# Search over pressure for a chosen lattice parameter b of NbWAsP3 (Cm)

At what pressure does the lattice parameter b of NbWAsP3 (Cm) come to 3.1809 Å within 0.0070 Å? I determined this with PET-OMAD-S calculations in UPET 0.3.1. The available runs cover 0, 4, 8 and 16 GPa and nothing in between.

I start at 16 GPa and get 3.1226 Å. At this point the value was too low, and it is known that pressure usually shortens the lattice parameters. Following that, I tried 4 GPa, which gave 3.2177 Å. By a linear estimate from the last two runs, the target lies near 8.6 GPa. I run the closest available setting, 8 GPa, and get 3.1831 Å. That is within the tolerance, so I ended the search here after three runs.